At which isotropic strain does the pressure of TiAl3 (I4/mmm) reach -9.9 GPa, within 0.5 GPa? Answered by r2SCAN calculations in the unnamed plane-wave code. Settings other than +1.1, +3.5, +4.74 and +5.74 % cannot be run.

The first setting, +4.74 %, gives -12.0 GPa.
The value is too low. Since compressing the lattice raises the pressure, the next setting is +1.1 %, which gives -3.5 GPa.
A straight line through the last two runs reaches the target near +3.8 %. The nearest available setting is +3.5 %, which gives -9.6 GPa.
This is within tolerance, and the search ends after three runs.